Using MACE-MPA-0 in MACE, I searched for the strain along [0001] under uniaxial stress at which the calculated density of SiGe (P-3m1) equals 3.817 g/cm³ to within 0.005 g/cm³. Calculations can be carried out only at the following settings: 0, +1.2, +2.4 and +3.6 %.

I started the search at +3.6 %, which gave 3.727 g/cm³. It is known that stretching a crystal usually lowers its density. As my value so far was too low, I moved to +2.4 %, where the calculation gave 3.757 g/cm³. The last two runs, joined by a straight line, point to about 0.0 %. At 0 %, the closest available setting, I obtained 3.819 g/cm³. With this value inside the tolerance, I stopped the search after three runs in total.